Using CP2K with LDA, a series of runs for Ga6AsN5 (P31m) was made to locate the biaxial strain in the (0001) plane that gives a minimum direct gap of 0.64 eV to within 0.01 eV. The geometries used here come from an earlier relaxation with PBE. Runs are restricted to -0.8, 0, +0.8 and +1.6 %.

Starting at 0 %, the calculation yields 0.74 eV. A second run at +0.8 % is needed, since the first value lies above the target and says nothing about the direction. It returns 0.69 eV. A linear estimate from the last two points puts the target near +1.60 %, so the next run is at +1.6 %, the closest available setting. It yields 0.64 eV. Since this is within the tolerance, no further runs are needed, and the search is complete after three runs.